Here the goal is a mean nearest-neighbour distance of 2.597 Å for Ti2SiGe (Pmmm), to within 0.004 Å, by adjusting the biaxial strain in the (001) plane. I did the calculations with PBEsol in VASP 6.6.1. The only settings I can do runs at are -1.5, -0.75, 0, +0.75 and +1.5 %.

My first run was at 0 %, which gives 2.616 Å.

At this point the value is too high. Since stretching a crystal usually moves its atoms apart, I moved to −0.75 %, which gave 2.596 Å.

Since this is within the tolerance, I ended the search here.

An interpolation between the runs puts the exact value of 2.597 Å at about −0.713 %.